The question addressed was at what biaxial strain in the (0001) plane the mean nearest-neighbour distance of GaBP2 (P3m1) would be 2.0671 Å, with a tolerance of 0.0010 Å. It was answered by a series of PBEsol calculations in ABINIT. The calculations were restricted to -1, 0, +1 and +2 %, and no other settings were available.

A first calculation was carried out at +1 % and gave 2.0828 Å.

The current value was too high, and because stretching a crystal usually moves its atoms apart, the search turned to the side this implied. At -1 % the result was 2.0667 Å.

This value satisfied the tolerance set for the target, and the search finished after two runs in total.

From interpolation between the results, the value of 2.0671 Å itself would be obtained at roughly -0.95 %.